Finding a target ionisation energy among films that contain zinc

In this part I wanted to find out which of 14 films that contain zinc has an ionisation energy of 4.2 eV, within 0.2 eV. I calculated the ionisation energy for one candidate at a time with WC in SIESTA 5.4.2. Earlier calculations give the band gap for every candidate. I list them below.

| candidate | crystal structure | film | band gap (eV) |
|---|---|---|---|
| CdZnS2(11-20) | R3m | 4.0 Å | 2.69 |
| ZnHgF4(100) | – | 10 Å, F at the surface | 1.79 |
| Mg5ZnO6(100) | – | 13 Å, Mg at the surface | 3.41 |
| MgZn3O4(10-10) | – | 11 Å, Mg at the surface | 1.39 |
| Mg3ZnCd2O6(100) | – | 13 Å, Cd at the surface | 0.54 |
| ZnF2(110) | rutile | 6.7 Å | 3.76 |
| NaZnSb(100) | P4/nmm | 4.4 Å | 0.52 |
| ZnCdTeSe(11-20) | R3m | 4.4 Å | 2.33 |
| ZnSnF6(10-10) | R-3 | 7.6 Å | 1.73 |
| Mg3ZnSn2O6(100) | – | 13 Å, Sn at the surface | 1.70 |
| ZnSnTeC(11-20) | R3m | 3.8 Å | 1.31 |
| Zn3Hg3H2F10(100) | – | 10 Å, H at the surface | 0.63 |
| Li2ZnCdP2(11-20) | R3m | 6.3 Å | 0.78 |
| MgZn2N2(11-20) | P-3m1 | 9.9 Å | 0.40 |

I chose the next candidate based on earlier results for films that contain zinc, where a larger band gap usually comes with a higher ionisation energy.

I began the search with ZnHgF4(100) and obtained 7.7 eV. The value was too high. I therefore picked MgZn2N2(11-20), with a smaller band gap of 0.40 eV, and got 4.2 eV. This crystal matches the target of 4.2 eV within the tolerance, which ended my search.